Search for the biaxial strain in the (001) plane that brings the strain normal to the plane of BaCaTi2O6 (Imm2) to -0.6 %, within 0.1 %. The values are calculated with MACE-MPA-0+D3(BJ) in MACE. The calculations can be done at -2, -1, +1 and +2 % and at no other setting.

The first run is at -2 %. It gives 1.3 %.
Because a crystal that is stretched in a plane usually gets thinner across it and the current value is too high, the next setting to try is +1 %. This yields -0.6 %.
The target was -0.6 %. This result is within the tolerance, so the search ends.